Worked example: choosing among crystals that contain palladium by mean nearest-neighbour distance

We want to find, among 8 crystals that contain palladium, a crystal with a mean nearest-neighbour distance of 2.375 Å, allowing 0.010 Å either way. The mean nearest-neighbour distance is calculated one candidate after another with MACE-MPA-0 in MACE. Each candidate is listed below together with its mean atomic mass, which is known beforehand.

| candidate | structure | mean atomic mass (u) |
|---|---|---|
| CoNi2Pd | C2/m | 70.68 |
| FeNiPdPt | Pmmm | 104.01 |
| Ni2Pd4Si3 | Amm2 | 69.70 |
| Pd4Te7Se | R3 | 116.49 |
| Ba2Pd4SbAsP2 | I4mm | 95.90 |
| Li2PdH4 | I4/mmm | 17.76 |
| AuPd2Sn | P-6m2 | 132.13 |
| Ti3NiPd2Ge3 | Amm2 | 70.34 |

Earlier results for crystals that contain palladium show that those with a higher mean atomic mass mostly have a larger mean nearest-neighbour distance, and we use this to guide the choice among the candidates. The search opens with FeNiPdPt, whose mean nearest-neighbour distance is 2.662 Å. We are above the target and therefore move to a lower mean atomic mass. For Ti3NiPd2Ge3, at 70.34 u, we find 2.499 Å. The value lies above the target, so the next candidate should have a lower mean atomic mass. We take Ni2Pd4Si3, with 69.70 u, and obtain 2.381 Å. The result meets the condition, so this is the crystal sought, found after three runs.